Searching among vanadium vacancies for a given defect formation energy

I wanted to find out which of 15 vanadium vacancies had a defect formation energy of 4.054 eV, within 0.400 eV. The candidates were calculated one at a time with PBEsol in VASP 6.6.1.

For each candidate, the maximum shift of a host atom was known from earlier calculations. The values were as follows.

```
candidate	crystal structure	defect	max. shift of a host atom (Å)
HfTiVN3	P3m1	V vacancy, cell of 23 atoms	0.09
VC	rock salt	V vacancy, cell of 31 atoms	0.05
V3Ga3N8	Pm	V vacancy (site 1 of 3), cell of 27 atoms	1.16
V2AlC	P6_3/mmc	V vacancy, cell of 31 atoms	0.05
Li3VO4	Pmn2_1	V vacancy, cell of 31 atoms	1.60
Ta2VC3	I4/mmm	V vacancy, cell of 29 atoms	0.17
TaV2	cubic Laves	V vacancy, cell of 23 atoms	0.17
K2V2MnO7	P-42_1m	V vacancy, cell of 23 atoms	2.19
NbV3O8	Cmmm	V vacancy (site 1 of 2), cell of 23 atoms	0.22
HfTiV2O8	Cmm2	V vacancy (site 1 of 2), cell of 23 atoms	0.31
LiMgVO4	Cmcm	V vacancy, cell of 27 atoms	0.41
TiVO4	Cmmm	V vacancy, cell of 23 atoms	0.23
VMoN2	P-6m2	V vacancy, cell of 31 atoms	0.13
VSnO4	Cmmm	V vacancy, cell of 23 atoms	0.33
VCu3Se4	P-43m	V vacancy, cell of 31 atoms	0.07
```

For vanadium vacancies, earlier results had shown that a larger maximum shift of a host atom mostly went with a higher defect formation energy. The next candidate was chosen with this in mind.

The first candidate was the V vacancy in HfTiVN3, with a calculated defect formation energy of 1.952 eV. Since the result was below the target, I moved to a larger maximum shift of a host atom and took the V vacancy in LiMgVO4 (0.41 Å). This gave 16.129 eV. The last two results, joined by a straight line, pointed to a maximum shift of a host atom of about 0.14 Å. The next candidate was therefore the V vacancy in VMoN2, with 0.13 Å, and it gave 3.472 eV. This was too low, so a crystal with a larger maximum shift of a host atom was chosen next: the V vacancy in TiVO4, whose maximum shift of a host atom was 0.23 Å. It gave 6.683 eV. The value was too high. The next candidate therefore had a smaller maximum shift of a host atom: the V vacancy in Ta2VC3, with 0.17 Å, which gave 3.820 eV. At 3.820 eV, the V vacancy in Ta2VC3 was close enough to 4.054 eV, and the search was complete after five runs.